Goal: find the biaxial strain in the (001) plane at which ZrHf3O8 (Amm2) has a mean nearest-neighbour distance of 2.0936 Å (±0.0010 Å). All runs used PBEsol in the unnamed code. Runs are only available at 0, +1, +2 and +3 %.

A first run at +1 % gives 2.0737 Å.

Stretching a crystal usually moves its atoms apart. With the current value too low, that points to +2 %, and the run there gives 2.0835 Å.

The last two runs, joined by a straight line, put the target near +3.0 %. The closest available, +3 %, gives 2.0934 Å.

Close enough to 2.0936 Å, so that ends the search after three runs.